## Adjusting strain along [1-100] under uniaxial stress to reach a chosen minimum direct gap in WMoTe2Se2 (P3m1)

The question is at which strain along [1-100] under uniaxial stress the minimum direct gap of WMoTe2Se2 (P3m1) comes to 1.268 eV, within 0.004 eV. The runs use PBE+D3(BJ) in the unnamed plane-wave code. Runs are possible only at -2.4, -1.6, -0.8 and 0 %.

First run at 0 %. Result: 1.179 eV.

Run 1 was at an end of the available range. The value was too low. The search continues on the one remaining side. Setting -0.8 % gives 1.210 eV.

The last two runs define a straight line. It meets the target near -2.30 %. The closest setting is -2.4 %, which gives 1.268 eV.

This is within the tolerance. The search ends.